The aim is to find, among 13 crystals that contain cadmium, one with a longitudinal speed of sound of 3.9 km/s, within 0.1 km/s. Candidates are calculated one at a time with PBE in VASP. From earlier calculations, the mean nearest-neighbour distance is known for every candidate:

```
candidate,structure,mean nearest-neighbour distance (Å)
TaCdO3,cubic perovskite,2.181
PrCd3,Fm-3m,3.188
Li2LaCd,Heusler,3.121
BaCd2As2,P-3m1,2.894
Mg3CdTe2Se2,Cmm2,2.678
SrCdF4,P4/mmm,2.433
In2CdSe4,spinel,2.723
Cd2HgTe2S,P3m1,2.721
ZnCd2Se3,I-4m2,2.593
MgZn2CdO4,P3m1,2.014
Zn3CdO4,Pm-3m,2.240
CdPbF4,P4/mmm,2.444
MgCdO2,P4/mmm,2.290
```

Guiding the choice here is a trend from earlier results for crystals that contain cadmium, in which a larger mean nearest-neighbour distance mostly comes with a lower longitudinal speed of sound.

The first candidate is SrCdF4, with a longitudinal speed of sound of 4.6 km/s. Since the result is too high, Mg3CdTe2Se2 is chosen for its larger mean nearest-neighbour distance (2.678 Å). It gives 3.8 km/s. This is within the tolerance of the target, so this crystal is the one sought.